The biaxial strain in the (0001) plane is varied for Ge (P6_3/mmc). The aim is a minimum optical phonon frequency of 106 cm⁻¹, with a tolerance of 1 cm⁻¹. LAMMPS 22 Jul 2025 computes each run with Tersoff. The search is limited to the settings -2.4, -1.2, 0, +1.2 and +2.4 %.

We start at -2.4 %. The result is 116 cm⁻¹. An extreme setting was tried first. The value there is too high. Only one direction is left open. Setting 0 % is run next. It yields 111 cm⁻¹. Draw a straight line through the last two points. It meets the target near +2.4 %. At +2.4 %, the closest setting, we get 105 cm⁻¹. The target of 106 cm⁻¹ is met within the tolerance. The search stops here.

The next table gives each run from this solution in sequence.

```
strain (%)  min. optical phonon at Γ (cm⁻¹)
-2.4                                    116
0                                       111
2.4                                     105
```